This page records a search among 8 crystals of space group P-43m for a longitudinal speed of sound of 8.7 km/s (tolerance 0.1 km/s). Each candidate was calculated individually with PET-OMat-S as implemented in UPET. Values of the mean nearest-neighbour distance from earlier calculations are available for all candidates and are shown in the table.

| candidate | mean nearest-neighbour distance (Å) |
|---|---|
| Mg4MnN4 | 2.08 |
| Mg4VN4 | 2.06 |
| MgCd3S4 | 2.51 |
| Zn3BeS4 | 2.23 |
| Li4Zn4AsP3 | 2.50 |
| Ti4CoIr3Sb4 | 2.61 |
| Ge7C | 2.25 |
| Mg3Ag2S4 | 2.54 |

In earlier results for crystals of space group P-43m, crystals with a larger mean nearest-neighbour distance have mostly shown a lower longitudinal speed of sound. This observation is used to choose among the candidates.

The first candidate is Ti4CoIr3Sb4, whose longitudinal speed of sound comes out as 4.9 km/s. The value lies below the target. Mg4VN4, whose mean nearest-neighbour distance is smaller at 2.06 Å, is therefore calculated next and gives 8.7 km/s. The result falls within the tolerance, so this crystal is the one that was looked for, and the search ends after two runs.